Selection by maximum zone-centre phonon frequency without LO shift from crystals that contain ruthenium

I ask which of 10 crystals that contain ruthenium has a maximum zone-centre phonon frequency without LO shift of 304 cm⁻¹, within 10 cm⁻¹, and calculate the maximum zone-centre phonon frequency without LO shift for one candidate at a time with SevenNet-0 in SevenNet 0.13.0.

Earlier calculations give the following values of mean nearest-neighbour distance for the candidates.

```
candidate,structure,mean nearest-neighbour distance (Å)
BaSrRu2O6,Amm2,2.1421
Ca2RuSnO6,I4/m,2.1062
MnRuSn4,I422,2.8320
HgRuBiP,R3m,2.6041
Nb3RuO8,R-3,2.0516
ZrRuPb2O6,C2/m,2.1382
LiRuN,P6_3mc,2.0964
CoRuSi4,P4/mmm,2.3536
ZrVRuSi2,I-4m2,2.4754
ZrRuPb2O6,P4/mmm,2.1856
```

For crystals that contain ruthenium, earlier results show that a lower maximum zone-centre phonon frequency without LO shift mostly comes with a larger mean nearest-neighbour distance. This guides my choice among the candidates.

1. Beginning with ZrVRuSi2, I get 523 cm⁻¹.
2. The value exceeds the target. Next comes MnRuSn4, with a larger mean nearest-neighbour distance of 2.8320 Å, and it gives 169 cm⁻¹.
3. The linear estimate through the last two points is a mean nearest-neighbour distance of 2.6960 Å. The nearest candidate still open is HgRuBiP, with 2.6041 Å. The result is 303 cm⁻¹.

The search is complete after three runs, since this is the crystal sought.